From a set of 16 crystals of four elements, a crystal with a density of states near the Fermi level of 0.640 states/eV per atom, within 0.010 states/eV per atom, is to be found by successive N12 calculations with VASP 6.6.1.

For each candidate, the mean nearest-neighbour distance obtained in earlier calculations is summarised in the table below.

```
candidate    structure  mean nearest-neighbour distance (Å)
Sc3Al3Ga2Ni      P-62m                                 2.60
Ti2NbSiC4         P3m1                                 1.96
Ba2LiRuO6        Fm-3m                                 2.09
MgAl2AgAu2       P-3m1                                 2.70
Hf2NbSiC4         P3m1                                 2.01
InNiCuPd          Pmmm                                 2.65
Sc3Al3Ga2Ru      P-62m                                 2.64
Ca2LiRuO6         I4/m                                 1.98
Zr2NbSiC4         P3m1                                 2.01
NiCuPdSn          Pmmm                                 2.65
Sc3Al3Ga2Ir      P-62m                                 2.64
Sr2LiRuO6         I4/m                                 2.03
ZrVMoN3           Imm2                                 1.96
Sc3Al3Ga2Pt      P-62m                                 2.65
Co3PdSi3Ge          R3                                 2.34
Ga2In2Bi3As       Pmm2                                 2.72
```

Candidates are selected on the basis that, for crystals of four elements, earlier results mostly link a larger mean nearest-neighbour distance with a lower density of states near the Fermi level.

Calculation of the first candidate, Zr2NbSiC4, gives 0.374 states/eV per atom. The result lies below the target, and the next candidate is therefore ZrVMoN3, whose mean nearest-neighbour distance is smaller at 1.96 Å. A value of 0.641 states/eV per atom is obtained. The target of 0.640 states/eV per atom is thus met by this crystal, and no further candidates were examined.